Biaxial strain in the (001) plane as a control on the volume per atom of NiW (P4/mmm)

The study seeks the biaxial strain in the (001) plane at which NiW (P4/mmm) has a volume per atom of 13.38 Å³, within 0.01 Å³. We run CHGNet 0.3.0 in the chgnet package to find it. Runs are available at -1.6, -0.8, 0, +0.8 and +1.6 % and at no other setting.

At +0.8 %, the first calculation yields 13.29 Å³. The value so far is too low. Since stretching a crystal usually gives it more volume, the search moves to +1.6 %, which gives 13.38 Å³. The result lies within the tolerance, which ends the search after two runs.